**The volume per atom of Mg3Zn3W2N8 (Pm) as a function of biaxial strain in the (001) plane**

We want to find the biaxial strain in the (001) plane at which the volume per atom of Mg3Zn3W2N8 (Pm) comes to 12.69 Å³, to within 0.03 Å³, and use PBEsol calculations in VASP for this purpose. It is worth keeping in mind that the runs are limited to a fixed set of settings, namely -1.5, 0, +1.5 and +3 %.

A first calculation at 0 % yields 12.48 Å³. Our current result is too low. We know from physics that stretching a crystal usually gives it more volume. This points to +1.5 % as the next setting, and the calculation gives 12.69 Å³. This is within the tolerance of the target, so the search ends here.